Choice of biaxial strain in the (10-10) plane for a target maximum zone-centre phonon frequency without LO shift of Zr (hcp)

We search for the biaxial strain in the (10-10) plane that brings the maximum zone-centre phonon frequency without LO shift of Zr (hcp) to 129 cm⁻¹, within 2 cm⁻¹, using PBE calculations in SIESTA 5.4.2. Calculations are available only at -3, -1.5, 0, +1.5 and +3 %.

A first run at 0 % gives 154 cm⁻¹.
Too high, and the direction is not yet known. A probe at -3 % gives 172 cm⁻¹.
By linear estimate from the last two runs, the target lies at about +4.2 %. The run at +3 %, the nearest setting available, gives 128 cm⁻¹.
The result is within tolerance, which ends the search after three runs.

The table lists every run above in the order carried out.

```
strain (%)  max. phonon at Γ, no LO shift (cm⁻¹)
0                                            154
-3                                           172
3                                            128
```